The task is to find the share of Sr replaced by Ba that gives SrHg (CsCl type) a density of states near the Fermi level of 0.674 states/eV per atom, to within 0.004 states/eV per atom. The density of states near the Fermi level is calculated with PBEsol in ABINIT. Only the settings 0, 33.3, 66.7 and 100 % can be computed.

The search starts at 0 %, where the value is 0.648 states/eV per atom.
With the first run at the edge of the range and its value too low, one side of the range is closed. The next run is at 33.3 %. Its value is 0.672 states/eV per atom.
This meets the target of 0.674 states/eV per atom within the tolerance. The search stops after two runs.